Among 13 crystals of space group P1, we look for one with an effective electron mass of 0.30 mₑ, to within 0.03 mₑ. Calculations use PBE in VASP, one candidate per run. The candidates and their band gap, as found in earlier calculations, are these:

| candidate | band gap (eV) |
|---|---|
| BaSr3In4O10 | 0.985 |
| AlIn5AsP5 | 0.697 |
| ScAgTeS | 1.191 |
| Mg4Hf2SiSnN8 | 2.318 |
| ScAlGa4In2O12 | 1.760 |
| Al5GaSb2As4 | 0.862 |
| Li3SbTe4O12 | 2.420 |
| KNa7B4O10 | 3.651 |
| ZnBe10CdO12 | 3.242 |
| AlIn3As2P2 | 0.487 |
| Ga5Sb2AsP2 | 0.373 |
| MgSi2Ge2Sn3N8 | 1.143 |
| Mg4Zr2SiSnN8 | 2.341 |

Earlier results for crystals of space group P1 show that those with a larger band gap mostly have a larger effective electron mass. We use this to guide the choice.

1. The first candidate is AlIn3As2P2, with an effective electron mass of 0.04 mₑ.
2. That's too low, so next is a crystal with a larger band gap: ScAgTeS, at 1.191 eV. It gives 0.90 mₑ.
3. From the last two results, a linear estimate places the target at a band gap of about 0.700 eV. Among the candidates left, AlIn5AsP5 with 0.697 eV is nearest. It gives 0.06 mₑ.
4. A linear estimate based on the last two results gives a band gap of about 0.838 eV. The closest remaining candidate, Al5GaSb2As4 with 0.862 eV, gives 0.08 mₑ.
5. Because the result is too low, MgSi2Ge2Sn3N8 is calculated next. Its band gap of 1.143 eV is larger, and it yields 0.69 mₑ.
6. Following a straight line through the last two points, we look for a band gap near 0.963 eV. That leads to BaSr3In4O10 (0.985 eV), with a result of 0.28 mₑ.

This crystal meets the target, and the search ends after six runs.